Finding the right biaxial strain in its plane for a target minimum direct gap of Pb2SeS (single layer)

We want to find the biaxial strain in its plane at which Pb2SeS (single layer) has a minimum direct gap of 1.79 eV, to within 0.01 eV. The calculations use r2SCAN in VASP. For the structures, we relied on a prior relaxation with PBEsol. Keep in mind that the runs are limited to 0, +0.5, +1 and +2 %.

Our first calculation is at +1 %, and it gives 1.73 eV.

That is too low, and one run cannot tell us which way to go, so we try 0 % next. It gives 1.68 eV.

A linear estimate from the last two points puts the target near +2.20 %, so we run at +2 %, the closest setting, and get 1.79 eV.

That is within the tolerance, so the search ends here after three runs.